# Search over share of As replaced by Bi for a set volume per atom of CsAsF6 (R-3)

The question is which share of As replaced by Bi brings the volume per atom of CsAsF6 (R-3) to 17.23 Å³, within 0.20 Å³. Calculations with PET-MAD-S 1.6 in UPET 0.3.1 answer it. The set of possible settings is limited to 0, 33.3, 66.7 and 100 %.

At 33.3 %, the first result is 17.75 Å³.

The value exceeds the target. One run cannot show which way to go. A second run at 0 % gives 16.85 Å³. Settings 0 % and 33.3 % are neighbours. Their results enclose 17.23 Å³. Neither is within the tolerance. The nearest result belongs to 0 %: 16.85 Å³. A linear estimate gives about 14 %.